Dependence of the lattice parameter b of CrB4 (Immm) on share of Cr replaced by Mo

The aim is the share of Cr replaced by Mo that brings the lattice parameter b of CrB4 (Immm) to 4.803 Å within 0.010 Å. The calculations use PBEsol in VASP 6.6.1. Calculations are available only at 0, 33.3, 66.7 and 100 %.

Starting at 100 %, we obtain 4.953 Å. At the extreme setting the first result was too high, which leaves settings on one side only. The next run, at 33.3 %, gave 4.808 Å. This result lies within the tolerance, which ends the search after two runs.